Target: ionisation energy of 5.399 eV ± 0.090 eV among 11 films with (110) faces. Candidates are calculated one by one with r2SCAN+D3(BJ) in GPAW. The crystal structures had been relaxed with PBEsol before these calculations. Known band gaps of the candidates, from earlier calculations:

```
candidate      crystal structure                     film  band gap (eV)
AlP(110)             zinc blende                    7.7 Å          1.709
Li3Ag2I5(110)                  –  10 Å, Ag at the surface          2.271
HgTe(110)            zinc blende                   11.5 Å          0.720
BP(110)              zinc blende                   20.8 Å          0.589
BaO(110)               rock salt                   11.7 Å          2.006
CsBr(110)              CsCl type                    6.0 Å          4.772
CdSe(110)                      –   9 Å, Se at the surface          1.786
LiI(110)                       –  10 Å, Li at the surface          4.258
LuAuSn(110)         half-Heusler                    4.6 Å          0.279
GaSb(110)            zinc blende                   13.0 Å          0.674
NaCl(110)              rock salt                   11.9 Å          5.178
```

The choice of candidates follows a trend seen earlier for films with (110) faces. Those with a larger band gap mostly have a higher ionisation energy.

The search starts at LuAuSn(110), which gives an ionisation energy of 3.887 eV. Too low. Li3Ag2I5(110), whose band gap is 2.271 eV, is larger in band gap and gives 6.078 eV. A linear estimate puts the target at a band gap of about 1.654 eV. AlP(110) comes nearest with 1.709 eV and yields 6.063 eV. Too high, so a crystal with a smaller band gap is next: GaSb(110) (band gap 0.674 eV). It gives 4.705 eV. Linear estimate: target near band gap 1.203 eV. HgTe(110), at 0.720 eV, is closest among those left and gives 5.019 eV. Outcome of the search: no match. By the guiding rule and the data, the wanted band gap lies between 0.720 eV and 1.709 eV, and no untried candidate has a value between these two. Runs made: five runs. Closest value: 5.019 eV, for HgTe(110).